ZnSiO3 (R32): the strain along [0001] under uniaxial stress that gives a chosen band gap

The question here is the strain along [0001] under uniaxial stress at which the band gap of ZnSiO3 (R32) comes to 2.727 eV, within 0.010 eV. It is answered by calculations with PBE in VASP. Calculations can be done at 0, +1.2, +2.4 and +3.6 % and at no other setting.

The first value, obtained at 0 %, is 2.961 eV. A value that is too high at the outermost setting leaves a single direction open. The search therefore continues with +1.2 % and obtains 2.897 eV. A straight line through the two latest results crosses the target near +4.4 %. The closest available setting is +3.6 %, and it yields 2.733 eV. With this value the target of 2.727 eV is met, and no further run is needed.

For reference, the runs are listed below in the sequence in which they were performed.

```
strain (%)  band gap (eV)
0                   2.961
1.2                 2.897
3.6                 2.733
```